Calculations with LDA in FLEUR MaX-R8.1, done for one candidate at a time, are used to find which of 12 crystals of space group P-6m2 has a Fermi velocity of 7.74 ×10⁵ m/s, within 0.20 ×10⁵ m/s. Before these calculations, all structures had been relaxed with r2SCAN. The mean atomic mass, already known, is listed for each candidate below.

| candidate | mean atomic mass (u) |
|---|---|
| Au3Pt | 196 |
| MgCuO2 | 30 |
| SnPb | 163 |
| Cr2SbTe | 88 |
| AgAu2Sn | 155 |
| Pd3Pt | 129 |
| ZrTi2 | 62 |
| Zn3Pt | 98 |
| AgPd2Sn | 110 |
| NbVC2 | 42 |
| TaVC2 | 64 |
| TiVC2 | 31 |

Guiding the choice is a trend seen in earlier results for crystals of space group P-6m2: a higher mean atomic mass mostly goes with a higher Fermi velocity.

First comes MgCuO2, whose Fermi velocity comes out as 2.84 ×10⁵ m/s.

This is too low, so a crystal with a higher mean atomic mass comes next: AgAu2Sn, whose mean atomic mass is 155 u. It gives 7.87 ×10⁵ m/s.

This is the crystal that was looked for, and the search ends here.